**The mean nearest-neighbour distance of crystals of space group P2/m that contain molybdenum and the closest match to a target**

The task is to find, among 9 crystals of space group P2/m that contain molybdenum, one with a mean nearest-neighbour distance of 2.526 Å within 0.020 Å. Candidates are calculated one by one with PBEsol in VASP. The table lists the known mean atomic mass of every candidate.

| candidate | mean atomic mass (u) |
|---|---|
| NbMo3N4 | 54.60 |
| VMo3N4 | 49.35 |
| CrMoSb4 | 105.83 |
| AgMo3 | 98.93 |
| TiMo7 | 89.94 |
| ZrWMo2N4 | 65.37 |
| TaMo3N4 | 65.60 |
| NiRu2Mo | 89.20 |
| Mo2AsPO | 62.76 |

The search is guided by a trend seen in earlier results for crystals of space group P2/m that contain molybdenum: where the mean atomic mass is higher, the mean nearest-neighbour distance is mostly larger as well.

First comes NbMo3N4. Its mean nearest-neighbour distance is 2.165 Å.

Too low, so the search moves to a higher mean atomic mass. The choice is NiRu2Mo, with 89.20 u, which gives 2.528 Å.

Its result meets the target of 2.526 Å within the tolerance, and the search among the crystals ends.